Among 8 crystals of space group P-3m1 that contain molybdenum, a crystal with a Fermi velocity of 7.367 ×10⁵ m/s within 0.100 ×10⁵ m/s is sought. The candidates are calculated one after another with PBE in CP2K 2026.2.

The table below lists the known mean atomic mass of each candidate.

| candidate | mean atomic mass (u) |
|---|---|
| TiMoN2 | 43 |
| TaMoN2 | 76 |
| Mo2C | 68 |
| WMo2 | 125 |
| NbMo2 | 95 |
| TaMoC2 | 75 |
| NbMoN2 | 54 |
| WMoN2 | 77 |

For crystals of space group P-3m1 that contain molybdenum, it is known from earlier results that the Fermi velocity is mostly higher where the mean atomic mass is higher. This relation served as a guide in the search. The search is begun with WMo2, giving 7.581 ×10⁵ m/s. This result is too high, so a crystal with a lower mean atomic mass is taken next: NbMo2, with a mean atomic mass of 95 u. It gives 7.390 ×10⁵ m/s. The target of 7.367 ×10⁵ m/s is reached by NbMo2, which gives 7.390 ×10⁵ m/s.